The density of crystals of space group I-4m2 and a search for a target value

Using GPAW with r2SCAN, the density is calculated for one candidate at a time, to find which of 13 crystals of space group I-4m2 has a value of 4.816 g/cm³, within 0.070 g/cm³.

The following table gives the mean atomic mass of all candidates, which is known beforehand.

```json
[
  {"candidate": "TiNbO4", "mean atomic mass (u)": 34.13},
  {"candidate": "HfTiS4", "mean atomic mass (u)": 59.10},
  {"candidate": "AlIn2SbP2", "mean atomic mass (u)": 73.39},
  {"candidate": "KNaPdH4", "mean atomic mass (u)": 24.65},
  {"candidate": "B3Sb2As", "mean atomic mass (u)": 58.48},
  {"candidate": "AlSb", "mean atomic mass (u)": 74.37},
  {"candidate": "Lu2TaNbO8", "mean atomic mass (u)": 62.65},
  {"candidate": "TiGeO4", "mean atomic mass (u)": 30.75},
  {"candidate": "Ga3BiAs2", "mean atomic mass (u)": 94.67},
  {"candidate": "Ga2CuSbS2", "mean atomic mass (u)": 64.81},
  {"candidate": "Ga2AgAsSe2", "mean atomic mass (u)": 80.03},
  {"candidate": "SnBN2Cl", "mean atomic mass (u)": 38.60},
  {"candidate": "GaIn2As3", "mean atomic mass (u)": 87.35}
]
```

Among crystals of space group I-4m2, a higher mean atomic mass has mostly been found together with a higher density in earlier results, so this helped decide which candidate to try next.

For the first candidate, Ga2CuSbS2, the calculated density is 4.899 g/cm³. The value is too high. The next choice is therefore Lu2TaNbO8, which has a lower mean atomic mass of 62.65 u, and its result is 7.418 g/cm³. With Lu2TaNbO8, the value moved away from the target instead of closer, which shows that the mean atomic mass does not decide everything. The search therefore continues. Since the result is above the target, a crystal with a lower mean atomic mass is chosen next. This is KNaPdH4, whose mean atomic mass is 24.65 u, and it gives 2.589 g/cm³. A linear estimate points to a mean atomic mass of about 42.17 u. Among the remaining crystals, SnBN2Cl is closest (38.60 u). For it, 4.780 g/cm³ is found. Since this lies within the tolerance, this crystal is the one being searched for.